### Which share of Ba replaced by Pb gives BaZnO2 (P3_121) the wanted density

At which share of Ba replaced by Pb does the density of BaZnO2 (P3_121) reach 6.24 g/cm³, within 0.10 g/cm³? MACE-MPA-0 calculations in MACE answer this. The accessible settings are limited to 0, 33.3, 66.7 and 100 %.

At 66.7 %, the first run yields 6.98 g/cm³. The value lies above the target. With one point the direction is unknown, so a second run follows at 33.3 %, giving 6.24 g/cm³. That result meets the target of 6.24 g/cm³ within the tolerance. The search stops after two runs.